# Crystals that contain mercury: a search by elastic constant C13

Which of 14 crystals that contain mercury has an elastic constant C13 of 35.21 GPa, within 0.90 GPa? The elastic constant C13 is calculated for one candidate at a time, with PET-OMat-S in UPET 0.3.1.

We already have the volume per atom of each candidate from earlier calculations. They are listed below.

```
candidate           volume per atom (Å³)
Ba2MgHgO4 (P4/mmm)                 19.38
Be3HgTe2S2 (P3m1)                  21.50
Ga2HgSe4 (I-4)                     27.22
Hg8Se3S5 (P3m1)                    28.40
HgPdPb4 (I422)                     27.39
Zn5Hg3Se8 (P3m1)                   26.19
Cd2Hg2TeS3 (P3m1)                  28.94
Ca2Hg3Ge (R-3m)                    25.27
BeCdHgSe3 (P3m1)                   25.72
Zn2HgSe2S (I-4m2)                  24.59
AlAgHg2S4 (I-42m)                  24.20
Zn4Hg4SeS7 (P3m1)                  23.91
Hg2TeSe (P3m1)                     33.91
Mg2Cd2HgTe5 (P3m1)                 35.74
```

Earlier results for crystals that contain mercury help here. In these, the elastic constant C13 is mostly lower when the volume per atom is larger.

The calculation for Zn2HgSe2S comes first. It gives an elastic constant C13 of 45.05 GPa.

The result is above the target. We pick a crystal with a larger volume per atom. This is Cd2Hg2TeS3, at 28.94 Å³. It gives 30.90 GPa.

Draw a straight line through the last two results. It meets the target at a volume per atom of about 27.62 Å³. So we try HgPdPb4, whose volume per atom is 27.39 Å³. It gives 22.96 GPa.

This is further from the target, not closer. So the volume per atom is not the only factor. We go on with the search after HgPdPb4. To bring the value up I go to a smaller volume per atom: Ca2Hg3Ge at 25.27 Å³ gives 35.18 GPa.

So this is the crystal we wanted. It meets 35.21 GPa.